**Determination of the strain along [0001] under uniaxial stress that gives Ca2TeSe (R3m) the required volume per atom**

Calculations with PBEsol in VASP 6.6.1 are carried out at several settings of strain along [0001] under uniaxial stress in order to determine where the volume per atom of Ca2TeSe (R3m) reaches 38.439 Å³, within 0.010 Å³. Calculations are available only at the following settings: -1.5, -0.75, 0, +0.75 and +1.5 %.

Starting at -1.5 %, the value obtained is 38.372 Å³.

With the value too low, the relation that stretching a crystal usually gives it more volume determines the side on which to continue. The run at 0 % returns 38.493 Å³.

From the last two points, a linear estimate puts the target at roughly -0.67 %. Using -0.75 %, the nearest available setting, the calculation gives 38.433 Å³.

This result is within the tolerance, and the search ends after three runs.